A target effective hole mass among crystals of space group C2/m that contain oxygen

Question: which of 11 crystals of space group C2/m that contain oxygen has an effective hole mass of 1.206 mₑ, within 0.060 mₑ? The effective hole mass is calculated with PBEsol in the unnamed plane-wave code, one candidate at a time. The band gap of each candidate is known from earlier calculations and listed below.

```
candidate   band gap (eV)
Cs2CuAgO2            1.22
GeSn3O8              0.92
Si3SnO8              3.35
LuGaO3               2.78
Mg2V2O7              2.49
In2Ge2O7             1.99
Ca6Ge2SO             0.58
K2WO4                4.57
Sc2Al2SiO8           3.80
LaY2Cu3O6            2.50
Sr2Sb2S3O2           0.97
```

Guide: among crystals of space group C2/m that contain oxygen, earlier results link a larger band gap with a larger effective hole mass in most cases.

1. First candidate: LaY2Cu3O6, with 1.795 mₑ.
2. To lower the result, the next crystal has a smaller band gap: Cs2CuAgO2, 1.22 eV, giving 0.755 mₑ.
3. Linear estimate from the last two results: band gap about 1.78 eV. The nearest remaining candidate, In2Ge2O7 at 1.99 eV, gives 1.227 mₑ.

This is the crystal sought, and the search stops here after three runs.